Target: lattice parameter c of 16.415 Å for Ga4Te3Se (P3m1), within 0.009 Å. Setting to vary: share of Se replaced by S. Calculations with PBE+D3(BJ) in the unnamed code. The available settings are 0, 33.3, 66.7 and 100 %. Nothing in between can be run.

Run 1, at 0 %, gives 16.462 Å. The first run used the setting at one end of the range. Its value was too high. Only settings on one side are left, so 33.3 % is next. It gives 16.412 Å. This meets the target of 16.415 Å. Done after two runs. For exactly 16.415 Å, interpolation gives about 31.3 %.